This search looked for a crystal among 10 crystals that contain tantalum whose formation energy was -0.7483 eV/atom to within 0.0900 eV/atom. Each candidate was calculated separately with PBEsol in GPAW 26.7.0. For each candidate, the mean atomic mass was known beforehand:

| candidate | structure | mean atomic mass (u) |
|---|---|---|
| TiTaNbC3 | P3m1 | 59.6 |
| TaTeS | I-4m2 | 113.5 |
| KTaO3 | cubic perovskite | 53.6 |
| TaVO5 | Pmn2_1 | 44.6 |
| Ta4Si3Ge | Pmmm | 110.1 |
| Ta3Si2Ge4 | C2 | 98.8 |
| HfTaO4 | P-4m2 | 70.6 |
| TiTaGe2O6 | P4/mmm | 47.0 |
| Cs2TaAgS4 | Fddd | 85.4 |
| HfTaCN | R3m | 96.4 |

Earlier results for crystals that contain tantalum showed that those with a higher mean atomic mass mostly had a higher formation energy. This guided the choice of candidates.

HfTaO4 was calculated first and gave -2.9388 eV/atom. Since the last result fell short of the target, TaTeS was tried next, as its mean atomic mass of 113.5 u was higher. It gave -0.7005 eV/atom. This crystal met the tolerance, and the search ended with it. In total, two runs were made.